The aim is to identify, from 9 crystals that contain iridium, a crystal whose density of states near the Fermi level equals 0.58 states/eV per atom with a tolerance of 0.04 states/eV per atom. Candidates are calculated one after another with PW91 in VASP 6.6.1. Prior to these calculations, all structures were relaxed using PBEsol.

For each candidate, the mean atomic mass is available in advance and is shown below.

| candidate | structure | mean atomic mass (u) |
|---|---|---|
| Cu3Ir | Cmmm | 95.71 |
| CuAgIr | P3m1 | 121.21 |
| CaIrO3 | Cmcm | 56.06 |
| Ir2Pb2O5 | P4/mmm | 97.65 |
| Cu5Ir3 | Cmm2 | 111.80 |
| V2Cu3Ir3 | P-4m2 | 108.65 |
| Pd3Ir | P2_1/m | 127.87 |
| Co5Ir3 | Cmm2 | 108.92 |
| Ni5Ir3 | Cmm2 | 108.77 |

Earlier results for crystals that contain iridium indicate that those with a higher mean atomic mass mostly also have a higher density of states near the Fermi level, and this trend guides the choice of candidates.

We begin with Co5Ir3, for which the density of states near the Fermi level is 1.45 states/eV per atom.

The result is above the target, so Cu3Ir, with a lower mean atomic mass of 95.71 u, is calculated next and gives 0.68 states/eV per atom.

As this exceeds the target, a crystal with a lower mean atomic mass is chosen next: CaIrO3, with 56.06 u, which gives 0.61 states/eV per atom.

The target is reproduced within the tolerance, and this crystal is accordingly selected.